To find the strain along [110] under uniaxial stress at which the density of TiCoSb (half-Heusler) comes to 7.36 g/cm³ (within 0.01 g/cm³), I did a series of optB88-vdW calculations with VASP 6.6.1. Only -2.4, -1.2, 0, +1.2 and +2.4 % are available as settings for these runs.

Starting at 0 %, the calculation gave 7.44 g/cm³. With the current value too high, and given that stretching a crystal usually lowers its density, the sensible next step was +2.4 %. It produced 7.36 g/cm³. The target is met at +2.4 %, with 7.36 g/cm³, and the search took two runs.